Finding the biaxial strain in the (0001) plane that gives MgCl2 (CdI2 type) a chosen band gap

This search looks for the biaxial strain in the (0001) plane that gives MgCl2 (CdI2 type) a band gap of 6.253 eV, to within 0.010 eV. Each run is an r2SCAN calculation in VASP. The geometries come from an earlier relaxation with r2SCAN+D3(BJ). Runs can be made at 0, +0.5, +1 and +1.5 % only.

The first run is made at +0.5 %. The result is 6.329 eV. The value is too high. With only one run, the direction is unclear. A run at 0 % gives 6.408 eV.

A linear estimate from the last two runs puts the target near +0.98 %. The closest setting is +1 %, which gives 6.251 eV. This is within the tolerance, and the search ended.